Biaxial strain in the (001) plane required for a given mean nearest-neighbour distance in HgTe (zinc blende)

Target: mean nearest-neighbour distance of HgTe (zinc blende) equal to 2.772 Å, within 0.001 Å. The biaxial strain in the (001) plane needed is found from LDA calculations in VASP 6.6.1. Only the settings -4.5, -3, -1.5 and 0 % are available for calculation.

The search begins at -3 %, which gives 2.779 Å.

Result so far: too high. It is known that stretching a crystal usually moves its atoms apart. Accordingly, -4.5 % was run next and gave 2.772 Å.

The value is within the tolerance, and the search was stopped here, after two runs.